Finding the right share of Pb replaced by Sn for the lattice parameter a of CsPbF3 (cubic perovskite)

The aim was a lattice parameter a of 4.806 Å for CsPbF3 (cubic perovskite), within 0.005 Å, by adjusting the share of Pb replaced by Sn. All runs were PBEsol calculations in GPAW. Bear in mind that the only settings available for runs are 0, 25, 50, 75 and 100 %.

Starting at 25 %, I obtained 4.779 Å.

Too low, then, though from one point there's no telling which way to go. I therefore did a second run at 75 %, which came out at 4.730 Å.

That step went the wrong way, so the next run was at 0 %, on the other side. It gave 4.805 Å.

That falls within the tolerance, so no further runs were needed.

For reference, here are all the runs described above, in the order I did them.

| share replaced (%) | a (Å) |
|---|---|
| 25 | 4.779 |
| 75 | 4.730 |
| 0 | 4.805 |